# Searching crystals that contain sulfur for a wanted elastic constant C13

Calculations with PET-OMat-S in UPET, one candidate at a time, should find which of 16 crystals that contain sulfur has an elastic constant C13 of 51.75 GPa within 2.00 GPa. Earlier calculations provide the following values of the mean nearest-neighbour distance for the candidates.

| candidate | structure | mean nearest-neighbour distance (Å) |
|---|---|---|
| Zn5Se2S3 | I-4m2 | 2.40 |
| La2TeS2 | P-3m1 | 2.96 |
| MgTiBi2S6 | R3 | 2.52 |
| Zn2Hg2TeS3 | P3m1 | 2.49 |
| Mg5Te4S | R3m | 2.71 |
| CuHgSeS | P3m1 | 2.42 |
| CdGeTeS | R3m | 2.72 |
| MgZn2CdS4 | P3m1 | 2.41 |
| Cd2TeS | P3m1 | 2.65 |
| Ti4BS2N | P-3m1 | 2.26 |
| CdCu3S4 | P3m1 | 2.30 |
| Mg2Cd3TeS4 | I-4m2 | 2.55 |
| Zn2CdTeS2 | P3m1 | 2.47 |
| Sn5Se4S | R-3m | 3.00 |
| Mg2Zn3SeS4 | R3m | 2.40 |
| Na6SiS | P-6m2 | 2.94 |

Earlier results for crystals that contain sulfur guide the search. In these crystals, the elastic constant C13 is mostly lower when the mean nearest-neighbour distance is larger.

For La2TeS2, the first candidate, the calculated elastic constant C13 is 34.33 GPa. This is too low, so the next candidate has a smaller mean nearest-neighbour distance: Mg5Te4S, with 2.71 Å. It gives 23.58 GPa. With Mg5Te4S, the result departs from the target despite the rule of thumb, so the mean nearest-neighbour distance alone does not settle it. A smaller mean nearest-neighbour distance should raise the value, so we try CuHgSeS (2.42 Å) and find 43.98 GPa. A linear estimate gives a mean nearest-neighbour distance of about 2.31 Å. CdCu3S4 comes nearest among the remaining candidates, with 2.30 Å, and its result is 54.62 GPa. Since the value is too high, we choose Zn5Se2S3, with a larger mean nearest-neighbour distance of 2.40 Å. The calculation gives 50.41 GPa. That matches the target of 51.75 GPa, and the search stops after five runs.